**Finding the share of Sb replaced by As that gives GaAlSb2 (P-4m2) a chosen volume per atom**

The question here is at which share of Sb replaced by As the volume per atom of GaAlSb2 (P-4m2) reaches 30.1 Å³, within 0.3 Å³. We answer it with PBE calculations in VASP 6.6.1. Keep in mind that calculations can be run only at 0, 25, 50, 75 and 100 %, so the answer has to be one of these settings.

Our starting point is 25 %, which gives 28.4 Å³. Since the result is too low and the direction is not yet known, a second run follows at 50 %, giving 26.7 Å³. That step moved away from the target. The next run is at 0 %, on the other side, and gives 30.1 Å³. The result lies within the tolerance, which completes the search after three runs.